Setting strain along [001] under uniaxial stress to reach a chosen density in PbTiO3 (P4mm)

For PbTiO3 (P4mm), the question is which strain along [001] under uniaxial stress yields a density of 8.140 g/cm³, within 0.010 g/cm³. The answer is sought through PBEsol calculations performed with VASP 6.6.1. The runs were restricted to -4.5, -3, -1.5 and 0 %, and no other settings can be evaluated.

The search begins at 0 %, which gives 7.997 g/cm³.

At this stage the result is too low. It is known that stretching a crystal usually lowers its density. The search therefore moves to -3 %, where the value is 8.137 g/cm³. The value is sufficiently close to the target of 8.140 g/cm³, and the search is complete after two runs.